The task is to pick from 14 crystals that contain hafnium the one whose density comes within 0.2 g/cm³ of 6.0 g/cm³. Calculations with MACE-MPA-0 in MACE are run for one candidate at a time. The table below gives the mean atomic mass of each candidate, which is known in advance.

\begin{tabular}{lrr}
\hline
candidate & structure & mean atomic mass (u) \\
\hline
ZrHf2Pb3O9 & Pm & 80.9 \\
HfNiGe & half-Heusler & 103.3 \\
BaLiLaHf3O9 & P3m1 & 64.2 \\
KLaHf2O6 & I-42m & 63.1 \\
Li2HfMoO6 & C2 & 38.4 \\
ZrHfTi2O8 & I-4m2 & 41.1 \\
HfTiGe2O8 & I-4m2 & 41.6 \\
Zr2Hf3CN4 & Immm & 78.6 \\
Hf3Ge3N8 & R-3m & 61.8 \\
HfFe2O4 & spinel & 50.6 \\
La4Zr2HfO12 & R-3 & 58.3 \\
Ba3HfSn2O9 & Cmmm & 64.8 \\
HfTi2NbO8 & P2 & 41.3 \\
CaHf2PbO6 & Pmm2 & 70.0 \\
\hline
\end{tabular}

The search is guided by a trend seen in earlier results for crystals that contain hafnium. In these, the ones with a higher mean atomic mass mostly have a higher density as well.

1. The first candidate is CaHf2PbO6, and its density comes out as 8.1 g/cm³.
2. The value lies above the target, so the next candidate should have a lower mean atomic mass. We take HfFe2O4, with 50.6 u, and obtain 6.7 g/cm³.
3. If the last two results are joined by a straight line, the target falls at a mean atomic mass of about 40.9 u. The remaining candidate closest to this is ZrHfTi2O8, with 41.1 u, and we find 5.4 g/cm³.
4. A straight line through the last two results puts the target at a mean atomic mass of about 45.5 u. Of the candidates left, HfTiGe2O8 comes nearest with 41.6 u, and it gives 6.1 g/cm³.

This crystal is therefore the one we were looking for.